Search for TiNbW2O8 (P2/m): at what biaxial strain in the (010) plane is the volume per atom equal to 11.32 Å³, within 0.02 Å³? Each run is a PBEsol calculation in VASP. Runs are available only at 0, +1, +2 and +3 %.

The search starts at 0 %. The result is 11.05 Å³. The value is too low, and stretching a crystal usually gives it more volume. So +1 % comes next. It gives 11.18 Å³. A straight line through the last two runs reaches the target at about +2.1 %. The nearest setting available is +2 %. It gives 11.32 Å³. This meets the target of 11.32 Å³. No further runs.